Calculations with GLLB-SC, run in GPAW 26.7.0, can tell us at which pressure the band gap of Ge4Se3S (Pm) comes to 1.446 eV, within a tolerance of 0.030 eV. These calculations start from structures that had already been relaxed, using rev-vdW-DF2 rather than the method applied here. Only the following settings can be computed: 0, 1, 2, 3 and 4 GPa.

A first calculation at 3 GPa yields 0.928 eV. This falls short of the target. One result alone cannot tell us the direction to go, so we try 4 GPa next and get 0.794 eV. Drawing a straight line through the two most recent results points to about -0.9 GPa. We take the closest setting, 0 GPa, and get 1.435 eV. This is close enough to the target of 1.446 eV, so the search stops after three runs.